At which pressure does NiSi2 (fluorite) have a Fermi velocity of 6.470 ×10⁵ m/s, within 0.020 ×10⁵ m/s? Calculations with LDA in VASP provide the answer. We cannot choose the setting freely, because runs are possible only at 0, 2, 4, 6 and 8 GPa.

At 0 GPa, the starting point, the result is 6.725 ×10⁵ m/s.

Since the first run, made at the end of the range, gave a value that was too high, every setting that could lower it lies on the same side. We take 4 GPa next and find 6.547 ×10⁵ m/s.

A straight line through the last two runs reaches the target at about 5.7 GPa. The nearest setting available is 6 GPa, which gives 6.482 ×10⁵ m/s.

Since this lies within the tolerance, no further runs are needed. In total the search took three runs.

The following table summarises the runs made, keeping the order in which they were done.

| pressure (GPa) | mean Fermi velocity (×10⁵ m/s) |
|---|---|
| 0 | 6.725 |
| 4 | 6.547 |
| 6 | 6.482 |